This entry determines, by PBEsol calculations in VASP, the thickness of a film with (001) faces at which CaSe (rock salt) attains a mean nearest-neighbour distance of 2.901 Å within 0.001 Å. The available settings are limited to 5.9, 8.8, 11.8 and 14.7 Å. No other settings can be run.

At 14.7 Å the result is 2.909 Å. I began at an extreme setting, and the value came out too high. That leaves the settings on a single side, and of these I take 8.8 Å next. The result is 2.900 Å. This is within the tolerance, so I stop here.